For NaYS2 (R-3m), the question is which share of Na replaced by Li gives a lattice parameter c of 18.7765 Å, with a tolerance of 0.0800 Å. The runs use PET-OMAD-S in UPET 0.3.1. Calculations are available only at 0, 33.3, 66.7 and 100 %.

The calculation at 0 %, the first in the series, gives 19.7675 Å.

At the first setting, which lies at the edge of the range, the value was too high. The search continues on the only side left, with 66.7 %, and the result is 18.7425 Å. Since the value is now within the tolerance, no further runs are needed. The search took two runs in all.